Which of these 10 films that contain phosphorus has an ionisation energy of 5.275 eV? We accept anything within 0.030 eV and check candidates one by one with r2SCAN calculations in VASP 6.6.1.

Earlier calculations give us the mean nearest-neighbour distance of every candidate, as listed here:

| candidate | crystal structure | film | mean nearest-neighbour distance (Å) |
|---|---|---|---|
| In5As4P(11-20) | R3m | 6.4 Å | 2.604 |
| Al3As2P(010) | Imm2 | 6.0 Å | 2.393 |
| Al4SbAsP2(11-20) | R3m | 6.1 Å | 2.391 |
| BP(110) | zinc blende | 9.6 Å | 1.927 |
| SrZrPI(11-20) | R3m | 8.1 Å | 2.737 |
| Al3Ga2P5(010) | Cm | 7.7 Å | 2.328 |
| Al2PN(11-20) | R3m | 3.5 Å | 1.918 |
| Al2SbP(11-20) | R3m | 4.1 Å | 2.375 |
| AlGaAsP(11-20) | P3m1 | 3.9 Å | 2.327 |
| GaIn2P3(010) | Imm2 | 18.2 Å | 2.430 |

Among films that contain phosphorus, earlier results show that a larger mean nearest-neighbour distance mostly comes with a lower ionisation energy. This guides which candidate we try next.

We start with AlGaAsP(11-20), and its ionisation energy comes out as 5.930 eV. The result exceeds the target. The next choice, GaIn2P3(010), has a larger mean nearest-neighbour distance of 2.430 Å and gives 5.274 eV. This is the crystal we were looking for, so the search ends here.